You wanted to know which of the 11 films that contain lithium has an ionisation energy of 5.858 eV, within 0.070 eV. Since the ionisation energy has to be calculated for one candidate at a time, I ran them one after another with PBEsol in VASP 6.6.1. Earlier calculations give the band gap for every candidate, and I have collected these in the following table.

| candidate | crystal structure | film | band gap (eV) |
|---|---|---|---|
| Ba2LiReO6(110) | Fm-3m | 11.4 Å | 1.677 |
| CaLiP(10-10) | P-62m | 18.0 Å | 1.014 |
| LiGeBO4(100) | I-4 | 6.8 Å | 2.497 |
| Li2PdO2(010) | Immm | 5.7 Å | 1.078 |
| LiInO2(110) | I4_1/amd | 6.1 Å | 1.704 |
| LiLa2TaO6(010) | P2_1/c | 5.8 Å | 3.367 |
| Li2S(110) | antifluorite | 10.1 Å | 3.374 |
| Li2Se(111) | antifluorite | 13.7 Å | 3.091 |
| LiMnPO4(100) | I-4 | 12.1 Å | 1.582 |
| Li2ScBiS4(010) | C2/m | 5.7 Å | 0.705 |
| LiBeBO3(010) | P-1 | 4.0 Å | 4.344 |

Earlier results for films that contain lithium show that those with a larger band gap mostly have a higher ionisation energy, and I used this to guide the choice.

For Li2Se(111), the first one I calculated, the result was 4.534 eV. That is too low, so next I took a crystal with a larger band gap: LiBeBO3(010), whose band gap is 4.344 eV. It gave 5.908 eV. That matches 5.858 eV, so this crystal is the one the search was after.